Looking through crystals that contain aluminium for the right shear modulus

My goal was to find, among 11 crystals that contain aluminium, one whose shear modulus comes to 45 GPa within 3 GPa. I ran PET-OMat-S calculations in UPET 0.3.1 for one candidate at a time. I already had the formation energy of every candidate from previous calculations, listed below.

| candidate | formation energy (eV/atom) |
|---|---|
| TaAlCu2 (P4/mmm) | -0.115 |
| LaYAl4Rh6 (P6/mmm) | -0.890 |
| V3Al2Mo3 (Pmm2) | -0.136 |
| AlGeP (P3m1) | -0.363 |
| Al2CS (P3m1) | -0.470 |
| AlIn2AsN2 (Pm) | -0.124 |
| Al5Rh4Ru (P4/m) | -1.033 |
| AlGa6Sb3As4 (R3m) | -0.242 |
| Al3CoAgPt (P4mm) | -0.526 |
| Sc2AlIn3N6 (P2/m) | -0.637 |
| CaAl2SiPb (P3m1) | -0.137 |

For crystals that contain aluminium, previous results suggest that a higher formation energy tends to mean a lower shear modulus, and I picked candidates accordingly.

1. First up was Al2CS, at 58 GPa.
2. The result exceeded the target, and a candidate with a higher formation energy was chosen, AlGeP at -0.363 eV/atom. This gave 46 GPa.

So this one fits, and I did not need to look further.